Search for a given minimum direct gap among crystals that contain sulfur

Among 11 crystals that contain sulfur, one is sought whose minimum direct gap equals 3.315 eV, to within 0.200 eV. Candidates are calculated one after another with SCAN, using VASP. The crystal structures used in these calculations had previously been relaxed with PBEsol.

The table below gives the mean atomic mass, known in advance, for every candidate.

```json
[
  {"candidate": "MgSO4 (Cmcm)", "mean atomic mass (u)": 20.06},
  {"candidate": "MgCdS2 (P3m1)", "mean atomic mass (u)": 50.21},
  {"candidate": "Mg6SeS5 (P3m1)", "mean atomic mass (u)": 32.09},
  {"candidate": "Cs2MgS2O6 (R-3m)", "mean atomic mass (u)": 40.93},
  {"candidate": "MgZn3S4 (Cm)", "mean atomic mass (u)": 43.59},
  {"candidate": "Ca5S4O (I4/mmm)", "mean atomic mass (u)": 34.46},
  {"candidate": "Zn5PbS6 (P3m1)", "mean atomic mass (u)": 60.54},
  {"candidate": "SnS (Cmcm)", "mean atomic mass (u)": 75.38},
  {"candidate": "Ga2TeS2 (I4_1md)", "mean atomic mass (u)": 66.23},
  {"candidate": "Pb5SeS4 (I-4m2)", "mean atomic mass (u)": 124.32},
  {"candidate": "SnPb5Se3S3 (Cm)", "mean atomic mass (u)": 123.98}
]
```

The choice of candidates rests on earlier findings for crystals that contain sulfur, according to which their mean atomic masses and minimum direct gaps mostly vary in opposite directions. Starting with Zn5PbS6, the calculated minimum direct gap amounts to 1.281 eV. Because this value is below the target, the next calculation concerns Mg6SeS5, whose mean atomic mass is lower, at 32.09 u. It returns 3.422 eV. Accordingly, this is the crystal sought, and no further candidates need to be examined.